## Screening films with (11-20) faces for a chosen ionisation energy

This search covers 12 films with (11-20) faces. The target is an ionisation energy of 4.47 eV, within 0.04 eV, and each candidate gets its own PBEsol run in Quantum ESPRESSO 7.5.

The table lists the band gap of each candidate from earlier calculations.

| candidate | crystal structure | film | band gap (eV) |
|---|---|---|---|
| Al3Ga2Sb4As(11-20) | R3m | 4.3 Å | 1.305 |
| BaHfS3(11-20) | P3m1 | 6.7 Å | 2.011 |
| InTlS2(11-20) | R-3m | 7.7 Å | 0.958 |
| In2SbP(11-20) | R3m | 6.6 Å | 0.268 |
| Bi(11-20) | R-3m | 6.8 Å | 0.155 |
| CdO(11-20) | wurtzite | 9.1 Å | 0.557 |
| ZnCd4Te5(11-20) | R3m | 9.1 Å | 1.478 |
| Cd2SeS(11-20) | – | 8 Å, Se at the surface | 1.783 |
| TaAgO3(11-20) | R-3c | 5.5 Å | 2.202 |
| Cd3Se2S(11-20) | P-3m1 | 3.9 Å | 0.911 |
| ZnCdTe2(11-20) | R3m | 4.4 Å | 2.172 |
| Zn5Te3Se2(11-20) | R3m | 6.3 Å | 1.603 |

For films with (11-20) faces, those with a larger band gap mostly have a higher ionisation energy. We use this to choose the next candidate. For Cd3Se2S(11-20), the first candidate, the ionisation energy is 5.25 eV. This is too high, so we pick a crystal with a smaller band gap: In2SbP(11-20), at 0.268 eV. It gives 4.86 eV. Above target. Bi(11-20) has a smaller band gap, 0.155 eV, and gives 4.50 eV. That is the crystal we were after. The search ends.